The Fermi velocity of CoAuAs2 (P-3m1) is to be brought to 4.10 ×10⁵ m/s, within 0.02 ×10⁵ m/s, by adjusting the biaxial strain in the (10-10) plane. Each setting is calculated with PBE using CP2K. Calculations are available only at the following settings: -1.5, 0, +1.5 and +3 %.

Starting at 0 %, the result is 3.99 ×10⁵ m/s.

The value is too low. As a single run gives no direction, a second is made at -1.5 %, giving 4.09 ×10⁵ m/s.

The result agrees with the target of 4.10 ×10⁵ m/s within the tolerance, so the search stops here.